Selecting from crystals of space group R3 by formation energy

This example searches 11 crystals of space group R3 for a formation energy of -1.1272 eV/atom, within 0.1000 eV/atom. Using the unnamed code with PBEsol, we calculate the candidates one by one.

For each candidate, the mean nearest-neighbour distance is known from earlier calculations:

| candidate | mean nearest-neighbour distance (Å) |
|---|---|
| FeCo3Si3Ge | 2.3019 |
| Sc3GaO6 | 1.9921 |
| Zn3TeO6 | 1.9661 |
| LiTa2AgSe6 | 2.4837 |
| FeRuBi2O6 | 2.0666 |
| LuY3O6 | 2.2032 |
| Ru4Si3Pb | 2.4422 |
| GaInO3 | 2.0024 |
| Mg2SiGeSe6 | 2.5044 |
| Na2TaNbO6 | 2.0144 |
| AlGa5As6 | 2.4479 |

For crystals of space group R3, a larger mean nearest-neighbour distance has mostly gone together with a higher formation energy in earlier results. We use this to decide which candidate to try.

1. Our first choice is Ru4Si3Pb, and its formation energy turns out to be -0.2586 eV/atom.
2. This is too high, so a crystal with a smaller mean nearest-neighbour distance comes next: FeCo3Si3Ge, with 2.3019 Å. It gives -0.5705 eV/atom.
3. A straight line through the last two results puts the target at a mean nearest-neighbour distance of about 2.0515 Å. Of the remaining candidates, FeRuBi2O6 comes nearest, with 2.0666 Å, and gives -1.1095 eV/atom.

This matches the target within the tolerance, so this crystal is the one we were looking for.